We sought which of 13 crystals of space group P-43m that contain oxygen has a shear modulus of 19 GPa, within 3 GPa, calculating the shear modulus one candidate at a time with PBEsol in VASP 6.6.1. Table entries below give the mean nearest-neighbour distance of each candidate as known from earlier calculations.

```
candidate	mean nearest-neighbour distance (Å)
Be4Se3O	1.9343
Zr3GeO8	1.9611
Zn4Te3O	2.2771
Be4Te3O	2.0269
Be4SO3	1.7498
Zn3CdO4	2.0084
K4SnO4	2.3672
Mg3ZnO4	1.9740
Mg3CdO4	2.0109
Zn4Se3O	2.1938
Zn4SO3	2.0358
Zn4S3O	2.1397
Zn4SeO3	2.0601
```

Since earlier results for crystals of space group P-43m that contain oxygen show that a larger mean nearest-neighbour distance mostly goes with a lower shear modulus, the candidates are chosen with this in mind. We began with Zn4SeO3, whose shear modulus comes out as 34 GPa. The value lies above the target, and the next candidate, Zn4S3O, has a larger mean nearest-neighbour distance of 2.1397 Å. It yields 35 GPa. For Zn4S3O, the result moved away from the target rather than toward it, indicating that more than the mean nearest-neighbour distance is at play. With the result above the target, we turned to Zn4Se3O, whose mean nearest-neighbour distance of 2.1938 Å is larger, and found 29 GPa. A linear estimate from the last two results places the target near a mean nearest-neighbour distance of 2.2840 Å. The closest remaining candidate is Zn4Te3O, with 2.2771 Å. It gives 18 GPa. With this result, the search has found the crystal it was looking for, after four runs.